Which of the crystals of three elements meets a target density?

Using VASP at the rev-vdW-DF2 level, we calculate the density of 15 crystals of three elements one at a time until a value of 6.4 g/cm³, within 0.2 g/cm³, is found.

Each candidate is listed below together with its mean atomic mass, which is known beforehand.

| candidate | structure | mean atomic mass (u) |
|---|---|---|
| Pb4TeSe3 | P4mm | 149.16 |
| B5SbN6 | Cm | 21.65 |
| NbV3C4 | Pm-3m | 36.72 |
| MoSnTe4 | P3m1 | 120.84 |
| Pt4Se7S | P3m1 | 113.76 |
| CuPb3O4 | I4mm | 93.64 |
| MgSnF4 | Pmn2_1 | 36.50 |
| GeSnO2 | P4mm | 55.83 |
| SiPbC2 | P-6m2 | 64.83 |
| TiWTe4 | Cm | 123.68 |
| VGaSi2 | R3m | 44.21 |
| Mo3SnSe8 | Pmm2 | 86.53 |
| Au2TeO3 | Pma2 | 94.92 |
| SiP2C | Pmn2_1 | 25.51 |
| MnTeS | P-6m2 | 71.53 |

Among crystals of three elements, previous calculations show that a higher mean atomic mass generally accompanies a higher density. The selection is informed by this correlation. The initial calculation, for MoSnTe4, returns a density of 7.1 g/cm³. The result is above the target, so Pt4Se7S, with a lower mean atomic mass of 113.76 u, is calculated next and gives 9.3 g/cm³. The result for Pt4Se7S moved away from the target, contrary to the rule of thumb, indicating that the mean atomic mass alone does not determine the outcome. The search therefore continues. With the value too high, a lower mean atomic mass is sought, and SiPbC2 (64.83 u) is selected. It returns 5.9 g/cm³. A straight line through the last two results places the target at a mean atomic mass of about 72.03 u. Of the remaining candidates, MnTeS (71.53 u) comes closest and gives 6.1 g/cm³. Since the result lies below the target, the next candidate should have a higher mean atomic mass. The choice is Mo3SnSe8 (86.53 u), giving 6.5 g/cm³. The target is reproduced within the tolerance, and this crystal is accordingly selected.